This search looks for the pressure that brings the lattice parameter a of AgW (CsCl type) to 3.185 Å. A deviation of up to 0.003 Å is accepted. All runs use r2SCAN in VASP. Calculations could be carried out at 0, 3, 6, 9 and 12 GPa and at no other settings.

A first calculation at 0 GPa returns 3.198 Å. The result so far is too high. It is known that pressure usually shortens the lattice parameters. The next run therefore uses 6 GPa. It gives 3.170 Å.

The last two runs suggest, on a straight line, a setting of about 2.8 GPa. The closest available choice is 3 GPa, which gives 3.184 Å. The result falls within the tolerance. In total, the search took three runs.